I search 13 crystals of space group I-42m that contain sulfur for a shear modulus of 16.41 GPa, within 0.80 GPa. Each candidate gets its own PBEsol calculation in VASP.

Here is the volume per atom for each candidate, as known from earlier calculations.

```
candidate  volume per atom (Å³)
Zn4TeSe2S                 22.82
Be2GaCuS4                 16.15
Zn2AlCuS4                 18.66
Zn2InCuS4                 20.00
Mg2ZnHgS4                 22.28
Li2CdSiS4                 20.14
Pt4Te3S                   23.95
ZnAg2SnS4                 22.24
Cd4TeSeS2                 27.82
Zn2GaCuS4                 18.76
SrLi2GeS4                 20.41
Sc2CuAgS4                 21.63
GaAgHg2S4                 23.15
```

For crystals of space group I-42m that contain sulfur, earlier results show the shear modulus mostly falling as the volume per atom rises. I use this to pick the next candidate. My first calculation is for ZnAg2SnS4 and gives 18.88 GPa. Since the result lies above the target, I pick Zn4TeSe2S, whose volume per atom is larger at 22.82 Å³. It gives 28.57 GPa. The result for Zn4TeSe2S moves away from the target, against the rule of thumb, so the volume per atom is not all that counts. Since the result lies above the target, I pick Cd4TeSeS2, whose volume per atom is larger at 27.82 Å³. It gives 15.50 GPa. The result falls short, so a crystal with a smaller volume per atom comes next. For Pt4Te3S (23.95 Å³) I get 16.50 GPa. This meets the target 16.41 GPa within the tolerance, and the search ends with this crystal.